## Finding the pressure at which Fe7NiB4 (Amm2) reaches a target lattice parameter b

To answer at which pressure the lattice parameter b of Fe7NiB4 (Amm2) reaches 7.1475 Å within 0.0050 Å, runs with PET-OMat-S in UPET 0.3.1 are carried out. Only the settings 0, 2.5, 5 and 10 GPa were available for the runs.

At 0 GPa, the first run yields 7.1558 Å. It is known that pressure usually shortens the lattice parameters. With the present value too high, the next run therefore uses 2.5 GPa, which yields 7.1322 Å. No setting reaches the target. The neighbouring settings 0 GPa and 2.5 GPa give results on either side of 7.1475 Å, but neither lies within the tolerance. The closer of the two is 0 GPa, with 7.1558 Å. A straight line between the two results reaches the target at about 0.9 GPa.